Which of the 12 films with (111) faces has a surface energy of 0.73 J/m², to within 0.04 J/m²? The surface energy is calculated for one candidate at a time with SevenNet-0 in SevenNet. For reference, the table below lists the mean nearest-neighbour distance of every candidate, taken from earlier calculations.

```
candidate,crystal structure,film,mean nearest-neighbour distance (Å)
Pt3O4(111),Pm-3n,4.8 Å,1.9360
Cu3Au(111),Cu3Au type,8.6 Å,2.6218
Cu(111),fcc,8.4 Å,2.5511
InAg3(111),Cu3Au type,9.8 Å,2.9745
CrAu3(111),Cu3Au type,4.7 Å,2.8826
FePd3(111),Cu3Au type,4.4 Å,2.4990
NiPt3(111),Cu3Au type,4.5 Å,2.5821
BaF2(111),fluorite,10.9 Å,2.6877
LaPd3(111),Cu3Au type,12.2 Å,2.9005
HfRh3(111),Cu3Au type,4.5 Å,2.6559
Au(111),fcc,7.1 Å,2.9495
AlPt3(111),Cu3Au type,8.9 Å,2.6850
```

In earlier results for films with (111) faces, crystals whose mean nearest-neighbour distance is larger mostly have a surface energy that is lower. This trend steers the search.

1. The first candidate is NiPt3(111), with a calculated surface energy of 1.52 J/m².
2. As the value exceeds the target, a crystal with a larger mean nearest-neighbour distance is chosen next. This is Au(111), at 2.9495 Å, and the result is 0.72 J/m².

As this falls within the tolerance, the search ends with this crystal after two runs.